Finding the biaxial strain in the (11-20) plane that gives Mn2NiSeS2 (P3m1) a set in-plane stress

Find, with PET-OMat-S in UPET 0.3.1, the biaxial strain in the (11-20) plane that gives Mn2NiSeS2 (P3m1) an in-plane stress of -2.91 GPa within 0.30 GPa. The calculations can be run at -2, -1, +1 and +2 % and at no other setting.

A first run at +1 % yields 1.20 GPa. Because more stretching needs more tensile stress, a value that is too high calls for -2 %. Result: -3.08 GPa.

The result is close enough to -2.91 GPa, so the search is complete after two runs. Exactly -2.91 GPa would need about -1.88 %, by interpolation between runs.